The question is which of 11 crystals of space group Imm2 that contain antimony has a Young's modulus of 64.74 GPa, to within 1.00 GPa. To answer it, we calculate the Young's modulus candidate by candidate, using PET-MAD-S 1.6 in UPET. Here is the formation energy for each candidate, as found in earlier calculations:

\begin{tabular}{lr}
\hline
candidate & formation energy (eV/atom) \\
\hline
In3Sb2As & -0.271 \\
AlGa2SbAs2 & -0.381 \\
Al2In6Sb2As5P & -0.363 \\
Ba4Cu4SbAsP2 & -0.874 \\
Al3GaInSb5 & -0.244 \\
Al2Ga3Sb2As3 & -0.392 \\
Al3Sb2As & -0.359 \\
GaIn2BiSb2 & -0.163 \\
AlGa2Sb2As & -0.313 \\
Al5SbP4 & -0.598 \\
Ga3Sb2As & -0.292 \\
\hline
\end{tabular}

Here is a helpful pattern from earlier results: among crystals of space group Imm2 that contain antimony, the Young's modulus mostly falls as the formation energy rises. So we let the formation energy guide our choice.

We begin with Al2In6Sb2As5P, and the result is 66.70 GPa. That is too high, so next we try a crystal with a higher formation energy: Al3Sb2As, whose formation energy is −0.359 eV/atom. It gives 79.58 GPa. The value for Al3Sb2As went the wrong way, even though its formation energy suggested otherwise. So the formation energy is not all that counts, and we continue. We are above the target, which points to a higher formation energy. The next candidate is GaIn2BiSb2, with a formation energy of −0.163 eV/atom, and it gives 56.18 GPa. A linear estimate based on the last two results points to a formation energy of about −0.235 eV/atom. We pick Al3GaInSb5, whose formation energy of −0.244 eV/atom is nearest among the remaining crystals, and get 64.10 GPa. We have found our crystal, so the search is finished.